For BaAlSi (P-6m2), the biaxial strain in the (0001) plane is sought at which the maximum zone-centre phonon frequency without LO shift equals 434.62 cm⁻¹ within a tolerance of 1.00 cm⁻¹. The calculations use r2SCAN in VASP 6.6.1. At settings other than -1.5, -1, -0.5 and 0 %, no runs could be done.

The search begins at 0 %, where the result is 416.61 cm⁻¹. The first run was made at one end of the available range of settings, and its value was too low. Only settings on one side therefore remain, and the next run, at −1 %, gives 434.91 cm⁻¹.

This lies within the tolerance, and the search ends after two runs. Between the runs, exactly 434.62 cm⁻¹ is reached at an interpolated setting of about −0.984 %.